**Which biaxial strain in the (001) plane gives CaHBr (P4/nmm) the wanted maximum zone-centre phonon frequency without LO shift**

We search for the biaxial strain in the (001) plane that brings the maximum zone-centre phonon frequency without LO shift of CaHBr (P4/nmm) to 1006.4 cm⁻¹, with a tolerance of 2.0 cm⁻¹. Each run uses PBE+D3(BJ) in VASP 6.6.1. Only the settings -1, 0, +1 and +2 % are available for runs.

Starting at -1 % gives 1034.6 cm⁻¹.

The first result, taken at an end of the range, was too high. This leaves only one direction open. Running with 0 % gives 1020.8 cm⁻¹.

A straight line through the last two points hits the target at about +1.0 %. At +1 %, the closest available, we obtain 1005.9 cm⁻¹.

The value is close enough to the target, so the search ends after three runs.